Finding the biaxial strain in the (010) plane that gives Al2GaP3 (Cc) a chosen band gap

This search looks for the biaxial strain in the (010) plane that gives Al2GaP3 (Cc) a band gap of 1.67 eV, to within 0.01 eV. Each run is a PBE calculation in CP2K 2026.2. Calculations are available only at 0, +1.2, +2.4 and +3.6 %.

The search starts at 0 %. This gives 1.74 eV. A result that is too high at an extreme setting leaves settings on one side only. The search therefore continued with +2.4 %. This run gave 1.61 eV.

A linear estimate from the last two runs puts the target near +1.3 %. The closest setting is +1.2 %, which gives 1.67 eV. This is within the tolerance, and the search ended.